# Search over pressure for a given volume per atom of Mn2CoNiSb2 (R3m)

For Mn2CoNiSb2 (R3m), the volume per atom depends on the pressure. Runs with PBEsol in VASP find the pressure that gives 14.819 Å³, within 0.060 Å³. Runs are possible only at 0, 3, 6 and 12 GPa.

The first run, at 0 GPa, gives 15.987 Å³. The value is too high. We know that pressure lowers the volume per atom. So we move to 3 GPa. The result is 15.654 Å³. From the last two runs, a straight line puts the target at about 10.5 GPa. At 12 GPa, the closest setting, the run gives 14.850 Å³. This matches 14.819 Å³ within the tolerance. The search stops after three runs.